At which pressure does the minimum direct gap of BaS (rock salt) come to 2.11 eV, to within 0.01 eV? Calculations with PBEsol in the unnamed plane-wave code are used to answer this. Calculations are available only at the following settings: -2, -1, 0, 0.3, 0.7, 1.5, 3 and 5 GPa.

The search begins at 0 GPa, where the result is 2.13 eV.

As the result exceeds the target and the direction of change is not yet known, a further run follows at 0.3 GPa, giving 2.11 eV.

This is close enough to the target of 2.11 eV to satisfy the tolerance. The search therefore ends, having required two runs.